Matching a target defect formation energy within point defects in crystals that contain nickel

The question here is which of 12 point defects in crystals that contain nickel has a defect formation energy of 1.750 eV, within 0.100 eV. We calculate the defect formation energy for one candidate at a time with PBEsol in VASP 6.6.1. From previous calculations, we already know the maximum shift of a host atom of every candidate. They are listed below.

```
candidate,crystal structure,defect,max. shift of a host atom (Å)
V2NiTe2O10,P-1,"O vacancy (next to 1 Ni and 2 Te), cell of 29 atoms",0.313
YNi2B2C,I4/mmm,"B vacancy, cell of 29 atoms",0.232
CoNi,P4/mmm,"Co-on-Ni antisite, cell of 32 atoms",0.009
FeCo2NiB4,Amm2,"B vacancy (next to 2 B, 3 Co, 2 Fe and 2 Ni), cell of 23 atoms",0.081
Co2NiSi6,P-3m1,"Si vacancy (next to 3 Co, 1 Ni and 6 Si), cell of 35 atoms",0.093
HfNi2Si2,I4/mmm,"Hf-on-Ni antisite, cell of 25 atoms",0.239
Ni4As3Se5,R3,"As-on-Ni antisite (next to 3 As and 3 Se), cell of 24 atoms",0.213
FeNiB2,C2/m,"Fe-on-Ni antisite, cell of 24 atoms",0.059
Ni2P,P-62m,"P-on-Ni antisite (11-fold site), cell of 27 atoms",0.306
Cr2NiO4,spinel,"Cr-on-Ni antisite, cell of 28 atoms",0.028
Be4NiSi,F-43m,"Be-on-Si antisite, cell of 24 atoms",0.024
CoNiSi4,R-3m,"Ni-on-Si antisite (10-fold site), cell of 24 atoms",0.060
```

For point defects in crystals that contain nickel, earlier results suggest that the maximum shift of a host atom and the defect formation energy tend to rise together: a larger maximum shift of a host atom mostly means a higher defect formation energy. That guides which candidate to try. The first candidate is the Fe-on-Ni antisite in FeNiB2, and its defect formation energy comes out as −0.413 eV. Since that falls short, we go for a larger maximum shift of a host atom. The As-on-Ni antisite in Ni4As3Se5, with a maximum shift of a host atom of 0.213 Å, gives 1.708 eV. So this crystal matches within the tolerance, and the search stops here.